# Finding the biaxial strain in the (001) plane at which BN (zinc blende) has a desired mean nearest-neighbour distance

The aim was to find the biaxial strain in the (001) plane at which BN (zinc blende) attained a mean nearest-neighbour distance of 1.5783 Å within 0.0020 Å. Calculations were performed with PBE in Quantum ESPRESSO 7.5. Only the settings -2, -1, 0, +1 and +2 % were available for the calculations.

The starting point was -2 %, with a result of 1.5530 Å. The value obtained so far was too low. Since stretching a crystal usually moves its atoms apart, the search moved to -1 %, which gave 1.5612 Å. Drawing a straight line through the last two points gave an estimate of about +1.1 %. The nearest available setting was +1 %, which gave 1.5776 Å. The target of 1.5783 Å was thus met within the tolerance, and no further runs were made.